This section searches 12 crystals of space group P-3m1 for one with a band gap of 1.911 eV. A deviation of 0.090 eV is allowed. Each candidate is calculated separately with PBEsol in PySCF 2.15.1. Before these calculations, all structures were relaxed with r2SCAN. The mean atomic mass does not need to be calculated. The table lists it for every candidate.

| candidate | mean atomic mass (u) |
|---|---|
| CaAl2C2 | 23.61 |
| Rb2AgI3 | 109.92 |
| SrZn2N2 | 49.28 |
| K2AgI3 | 94.46 |
| ZrMoN2 | 53.80 |
| LiIrS2 | 65.82 |
| CsAu3S2 | 131.32 |
| SrCa2Sb2 | 82.26 |
| TaCrAlC | 67.98 |
| TiNbAlC | 44.94 |
| CsAu3Se2 | 146.96 |
| KIrS2 | 73.86 |

Earlier results for crystals of space group P-3m1 show a trend. Those with a higher mean atomic mass mostly have a larger band gap. We use this to guide the choice. For the first run, I chose CaAl2C2. Its calculated band gap is 0.792 eV. Since the value is too low, the search moves to a higher mean atomic mass. The next candidate is TaCrAlC, with 67.98 u. It gives 0.000 eV. The rule of thumb did not work for TaCrAlC. Its result moved away from the target. Clearly, the mean atomic mass is not the only factor. The search goes on. Since the value is too low, the search moves to a higher mean atomic mass. The next candidate is CsAu3Se2, with 146.96 u. It gives 1.886 eV. The target of 1.911 eV is met within the tolerance. The search over crystals took three runs.